To find the biaxial strain in the (001) plane at which TiAlNi4 (F-43m) attains a density of 7.33 g/cm³, within 0.01 g/cm³, we performed a series of r2SCAN calculations with VASP 6.6.1. Since runs are possible only at -2.4, -1.6, -0.8 and 0 %, the answer is restricted to these values.

An initial calculation at 0 % yields 7.17 g/cm³. It is known that stretching a crystal usually lowers its density. As the current result was too low, this pointed to -1.6 % as the next setting, and the run there gave 7.28 g/cm³.

From a linear estimate through the previous two runs, the target should lie at about -2.33 %. The closest setting that can be used is -2.4 %, and it gives 7.33 g/cm³. The calculation at -2.4 % gives 7.33 g/cm³, which satisfies the target of 7.33 g/cm³. In total, three runs were needed.